## Strain along [0001] under uniaxial stress needed for a given density in Zr2HfTi2N5 (R-3m)

For Zr2HfTi2N5 (R-3m), the aim is to locate the strain along [0001] under uniaxial stress at which the density equals 8.12 g/cm³ within 0.01 g/cm³. The runs below were done with PBEsol in VASP 6.6.1. Calculations for this entry are available only at -2, -1, 0, +1 and +2 %.

At 0 %, the starting point, the calculation yields 8.15 g/cm³.
The value so far is too high, and since stretching a crystal usually lowers its density, the next setting to try is +1 %, which gives 8.12 g/cm³.
The result lies within the allowed deviation from the target, so the search ends after two runs.